Screening crystals of space group C2 for a specified minimum direct gap

Calculations with r2SCAN in the unnamed code are used to find, among 9 crystals of space group C2, one whose minimum direct gap equals 5.41 eV within 0.20 eV. One candidate is calculated at a time. Each candidate's mean nearest-neighbour distance has already been calculated. The values are given in the table below.

| candidate | mean nearest-neighbour distance (Å) |
|---|---|
| In4SeS5 | 2.5755 |
| B3BiO6 | 1.4455 |
| Rb4Ni3Pd3S8 | 2.5176 |
| SiC3O8 | 1.3853 |
| Si2GeCO8 | 1.5308 |
| Rb2Ag2SiGeO6 | 1.9403 |
| In2Ag2TeSe3 | 2.6483 |
| CdSi2SnO7 | 1.7139 |
| ScInSi2O7 | 1.7122 |

Earlier results for crystals of space group C2 show that those with a larger mean nearest-neighbour distance mostly have a smaller minimum direct gap. This guides the choice of the next candidate.

The first candidate is Rb2Ag2SiGeO6, with a minimum direct gap of 2.00 eV. This result is too low. A crystal with a smaller mean nearest-neighbour distance is therefore next. This is SiC3O8, with a mean nearest-neighbour distance of 1.3853 Å. It gives 7.60 eV. On a straight line through the last two points, the target corresponds to a mean nearest-neighbour distance of approximately 1.6023 Å. The nearest remaining crystal, Si2GeCO8 (1.5308 Å), gives 5.53 eV. This crystal is the one that was sought, and the search ends here.